This search uses HSE06 in VASP to calculate the band gap of 13 crystals that contain nitrogen, one at a time, until one comes to 8.3 eV within 0.2 eV. Structure relaxation was done separately, with r2SCAN+D3(BJ), ahead of the calculations reported here. Each candidate's mean atomic mass is already available. Here they are.

| candidate | structure | mean atomic mass (u) |
|---|---|---|
| ZrNCl | R-3m | 46.89 |
| Al2InB3N6 | P-6m2 | 23.77 |
| InB2N3 | R32 | 29.74 |
| ScH4NF4 | I4/mcm | 13.90 |
| AlB3N4 | P-6m2 | 14.43 |
| CuH4C5SN3 | P2_1 | 14.41 |
| CuSnH12N2O6 | P-1 | 14.47 |
| Al3B5N8 | Amm2 | 15.44 |
| AlB2N3 | R32 | 15.10 |
| Al3B5N8 | P-6m2 | 15.44 |
| CuPbH12N2O6 | P-1 | 18.49 |
| AlB3N4 | Pmm2 | 14.43 |
| AlB2N3 | P-3m1 | 15.10 |

Previous results for crystals that contain nitrogen point to a simple pattern. Where the mean atomic mass is higher, the band gap is mostly smaller, and the search follows that. We start with CuPbH12N2O6. Its band gap comes out at 3.0 eV. Too low, so the next pick has a lower mean atomic mass. That is ScH4NF4, at 13.90 u, and it comes out at 8.2 eV. That is a match, which ends the search after two runs.